Among 11 crystals of two elements, we searched for one with a transverse speed of sound of 2.69 km/s, within 0.10 km/s, calculating one candidate at a time with SevenNet 0.13.0 at the SevenNet-l3i5+D3(BJ) level.

The following table collects the mean nearest-neighbour distances of the candidates, which are known from earlier calculations.

```
candidate,structure,mean nearest-neighbour distance (Å)
SiC,P6_3mc,1.880
ZnS,P6_3mc,2.330
SrTe,rock salt,3.310
HfO2,fluorite,2.187
SrS,rock salt,2.995
HfO2,P2_1/c,2.077
ZnO,zinc blende,1.990
SiO2,P3_221,1.623
CdSe,wurtzite,2.652
Mg3As2,P-3m1,2.647
HgS,P6_3mc,2.567
```

In earlier results for crystals of two elements, crystals with a larger mean nearest-neighbour distance mostly had a lower transverse speed of sound, which guides the selection here.

For the first candidate, SiC, the calculation gives 6.21 km/s.

Being too high, this led us to a candidate with a larger mean nearest-neighbour distance, namely SrTe (3.310 Å), for which the calculation gives 1.83 km/s.

A linear estimate from the last two results places the target near a mean nearest-neighbour distance of 3.029 Å. The closest remaining candidate is SrS, with 2.995 Å. It gives 2.77 km/s.

The search therefore ends with this crystal, which is the one that was sought.